Locating a crystal with a set minimum optical phonon frequency among crystals of space group Pmm2

Task: find which of 9 crystals of space group Pmm2 has a minimum optical phonon frequency of 62.09 cm⁻¹, within 4.00 cm⁻¹. The minimum optical phonon frequency is calculated for one candidate at a time with SevenNet-0 in SevenNet. Table of bulk moduli for all candidates, taken from earlier calculations:

```
candidate   bulk modulus (GPa)
ZrMoN2                     312
Co3Cu3Sn2                  129
TiMoN2                     377
Al5BAs6                     71
ZnCdHg2Te4                  36
WMoSiN                     263
Zn11Cd                      66
CoNi2Pt                    226
HfMoN2                     338
```

Among crystals of space group Pmm2, a higher bulk modulus has mostly gone with a higher minimum optical phonon frequency in earlier results, and the search uses this to choose the next candidate. First candidate: TiMoN2. Calculated minimum optical phonon frequency: 127.89 cm⁻¹. Since the result is above target, Co3Cu3Sn2 is chosen for its lower bulk modulus of 129 GPa. It gives 82.67 cm⁻¹. Above target. The next candidate, Al5BAs6, has a lower bulk modulus of 71 GPa and returns 63.81 cm⁻¹. That matches the target of 62.09 cm⁻¹, so this crystal is the one sought. The search is complete after three runs.